# Finding the biaxial strain in its plane that gives SnSe2 (single layer) the wanted film height

The question here is what biaxial strain in its plane brings the film height of SnSe2 (single layer) to 3.220 Å, to within 0.004 Å. Calculations with revPBE in GPAW answer it. The settings we could run are -1.2, 0, +1.2 and +2.4 %. Nothing in between was computed.

Starting at 0 % gives 3.190 Å.

That's too low, and one run doesn't show which way to go, so the next is at +2.4 %. It gives 3.131 Å.

The last two runs, joined by a straight line, hit the target at roughly −1.2 %. −1.2 % is the nearest setting I can use, and it gives 3.219 Å.

Close enough to the target of 3.220 Å. Done after three runs.